**Pressure as a control parameter for the mean nearest-neighbour distance of Cd3Te2S (Cm)**

For Cd3Te2S (Cm), the pressure required to bring the mean nearest-neighbour distance to 2.660 Å, within 0.002 Å, was established by a series of r2SCAN calculations with VASP 6.6.1. Runs can be performed only at the settings 0, 0.5, 1 and 2 GPa, and no intermediate values are accessible.

A first run at 0 GPa gave 2.669 Å. The value obtained so far was too high. Since pressure usually brings the atoms closer together, the search moved to 1 GPa, which gave 2.652 Å. From a straight line through the two most recent points, the target is expected at about 0.53 GPa. The run at 0.5 GPa, the nearest available setting, yielded 2.660 Å. This is within the tolerance, and the search was therefore ended.